We seek the biaxial strain in the (001) plane at which SnF4 (I4/mmm) has a density of 4.911 g/cm³, to within 0.020 g/cm³. The density is calculated with rev-vdW-DF2 using VASP. Consider only -1.6, -0.8, 0, +0.8 and +1.6 %, since runs at any other setting are not possible here.

The first run, at −1.6 %, gives 4.995 g/cm³.

The value so far is too high. Since stretching a crystal usually lowers its density, the next setting is −0.8 %. It gives 4.915 g/cm³. The tolerance is satisfied, and the search is complete.